### Which of the crystals that contain caesium has the wanted minimum direct gap

This search goes through 10 crystals that contain caesium to find a minimum direct gap of 3.66 eV, within 0.20 eV. We calculate the minimum direct gap with PBE0@PBE in GPAW for one crystal at a time. We use crystal structures that r2SCAN relaxed beforehand.

The table below lists the mean atomic mass of each candidate, which is already known:

<table>
<tr><th>candidate</th><th>structure</th><th>mean atomic mass (u)</th></tr>
<tr><td>Cs2InAgCl6</td><td>Fm-3m</td><td>70</td></tr>
<tr><td>Cs2SnI4BrCl</td><td>I4mm</td><td>112</td></tr>
<tr><td>Cs2TeI6</td><td>Fm-3m</td><td>128</td></tr>
<tr><td>CsAuI3</td><td>I4/mmm</td><td>142</td></tr>
<tr><td>Cs2LiLaF6</td><td>Fm-3m</td><td>53</td></tr>
<tr><td>Cs2O</td><td>R-3m</td><td>94</td></tr>
<tr><td>Cs2Y2S3O</td><td>Pm</td><td>69</td></tr>
<tr><td>CsRbGe2Br6</td><td>Pm</td><td>84</td></tr>
<tr><td>Cs2CdSe2O6</td><td>R-3m</td><td>57</td></tr>
<tr><td>CsTlCl3</td><td>Fm-3m</td><td>89</td></tr>
</table>

Among crystals that contain caesium, a higher mean atomic mass mostly goes with a smaller minimum direct gap, as earlier results show. The search uses this to choose its candidates.

The first candidate, CsAuI3, gives 1.74 eV. Since the value is too low, we choose Cs2SnI4BrCl, with a lower mean atomic mass of 112 u. The calculation gives 1.98 eV. The value falls short, so the search moves to a lower mean atomic mass. Cs2O, at 94 u, returns 3.57 eV. The crystal thus fulfils the condition, and the search ends after three runs.